To find which of 14 crystals that contain aluminium has an effective electron mass of 0.08 mₑ within 0.01 mₑ, we run PBEsol calculations in FLEUR MaX-R8.1, one candidate at a time. We used crystal structures relaxed earlier with PBE. Earlier calculations give the band gap of each candidate, as listed below.

```
candidate	band gap (eV)
Sc6AlInN8 (Pmmm)	0.463
Sc2AlGaN4 (Cm)	0.958
Al3AsP2 (P3m1)	1.257
Al2SbAs (R3m)	0.312
AlGaInN3 (P3m1)	1.181
Al3P2N (I-4m2)	0.764
Sc2AlGaN4 (P-1)	0.968
ScAlGaN3 (Imm2)	1.585
Sc3Al3Ga2N8 (P3m1)	2.557
LuScAl2O6 (P-3m1)	3.733
Y2AlGaO6 (R-3)	4.626
AlInO3 (R32)	2.242
Al3As2P (P3m1)	1.306
Al4SbP3 (Amm2)	0.340
```

The choice is guided by earlier results for crystals that contain aluminium: those whose band gap is larger mostly have an effective electron mass that is larger.

The first candidate is Al3As2P, with an effective electron mass of 0.32 mₑ. With the result above the target, we try Al2SbAs, whose band gap of 0.312 eV is smaller. Its result is 0.08 mₑ. This crystal fits the target of 0.08 mₑ, which ends the search.